Which strain along [111] under uniaxial stress brings the minimum direct gap of AlP (zinc blende) to 3.47 eV? We accept results within 0.02 eV. Each run is done with VASP at the HLE17 level. All calculations start from structures relaxed with r2SCAN. The list of possible settings is fixed: 0, +1.2, +2.4 and +3.6 %. Runs at other settings are not possible.

The first run, at +1.2 %, gives 3.79 eV. The result lies above the target. A second run at +2.4 % should show the direction. It gives 3.64 eV.

The last two runs suggest, by a straight line, a setting of about +3.8 %. The closest we can use is +3.6 %. It gives 3.46 eV. This value is close enough to the target of 3.47 eV. The search took three runs.